Tuning the volume per atom of Al2PN (R3m) by biaxial strain in the (0001) plane

The aim was to find the biaxial strain in the (0001) plane at which the volume per atom of Al2PN (R3m) reached 14.4 Å³, within 0.1 Å³. This was done with PBE+D3(BJ) calculations in CP2K. The calculations were restricted to the settings -2, -1, 0, +1 and +2 %, and no other values were accessible.

The search began at 0 %, which gave 14.9 Å³. Because stretching a crystal usually gives it more volume, and the value obtained so far was too high, the appropriate next setting was −1 %. It gave 14.7 Å³. Drawing a straight line through the last two results placed the target near −2.5 %. The closest setting available was −2 %, and it gave 14.4 Å³. The search was therefore finished, having reached 14.4 Å³ within the tolerance.